# Locating a chosen density among crystals of space group Pm that contain selenium

This section searches 8 crystals of space group Pm that contain selenium for a crystal with a density of 7.019 g/cm³, to within 0.200 g/cm³. Each candidate in turn is calculated in the unnamed code with r2SCAN+D3(BJ)-ATM.

The table below lists the mean atomic mass of each candidate, which is already known.

| candidate | mean atomic mass (u) |
|---|---|
| W4Te3Se5 | 126.08 |
| Mo4Te3Se5 | 96.79 |
| ZrTiSe3S3 | 59.02 |
| TiSnSe2S2 | 64.77 |
| WSeS | 98.29 |
| Sn4Se7S | 88.31 |
| Ga4Se3S | 68.48 |
| As2SeSBrCl | 62.70 |

Within crystals of space group Pm that contain selenium, earlier results show the density mostly rising as the mean atomic mass does, so that a higher mean atomic mass points to a higher density. This guides the selection.

A first calculation, for TiSnSe2S2, yields a density of 4.631 g/cm³.

Since the value falls short of the target, the search moves to Mo4Te3Se5, whose mean atomic mass of 96.79 u is higher. Its result is 7.060 g/cm³.

That matches the target of 7.019 g/cm³ within the tolerance, so this is the crystal that was looked for.